# Locating the strain along [100] under uniaxial stress at which Sn2SeS (P4/mmm) attains a given uniaxial stress

The aim was to find the strain along [100] under uniaxial stress for which Sn2SeS (P4/mmm) has a uniaxial stress of -0.8 GPa, to a tolerance of 0.1 GPa. Calculations were carried out with PBE in the unnamed code. Runs are available at -1.6, -0.8, +0.8 and +1.6 % and at no other settings.

The search started at +0.8 %, where the value obtained was 0.5 GPa. The next setting, -0.8 %, was selected on physical grounds: the value so far was too high, and more stretching needs more tensile stress. This run gave -0.5 GPa. A linear estimate based on the last two runs places the target near -1.28 %. We therefore calculated at -1.6 %, the closest available setting, and obtained -0.8 GPa. The result is within the tolerance, and no further runs were needed. In total the search took three runs.